We set out to find which of 11 crystals that contain selenium has a formation energy of -0.74 eV/atom, within 0.02 eV/atom, calculating the formation energy with optB86b-vdW in VASP for one candidate at a time.

As a starting point, the mean nearest-neighbour distance of each candidate, obtained in earlier calculations, is given in the table below.

| candidate | mean nearest-neighbour distance (Å) |
|---|---|
| Bi2TeSe2 (Cm) | 2.951 |
| GeBi2Te2Se2 (I-4m2) | 2.970 |
| MoTeSe (R3m) | 2.608 |
| NbFeSe2S2 (P-6m2) | 2.440 |
| PtSeS (P3m1) | 2.465 |
| Pt3TeSe5 (P3m1) | 2.567 |
| In4TeSeS2 (P3m1) | 2.659 |
| NbFeTe2Se2 (P-6m2) | 2.618 |
| Al2TeSe (R3m) | 2.565 |
| NbWSe4 (P-6m2) | 2.578 |
| SnPbSeS (Pmm2) | 2.883 |

Among crystals that contain selenium, a larger mean nearest-neighbour distance has generally gone together with a higher formation energy in earlier results, so the search was steered accordingly. The search opened with SnPbSeS, which gave -0.56 eV/atom. With the value above the target, we moved to In4TeSeS2, whose mean nearest-neighbour distance of 2.659 Å is smaller, and found -0.47 eV/atom. Contrary to the trend we had relied on, In4TeSeS2 moved the result away from the target, which tells us that more than the mean nearest-neighbour distance is at work. We went on with the search. Since the value lay above the target, the next candidate was NbFeSe2S2, which has a smaller mean nearest-neighbour distance of 2.440 Å, and its calculation returned -0.75 eV/atom. That matches the target of -0.74 eV/atom, and the search was complete.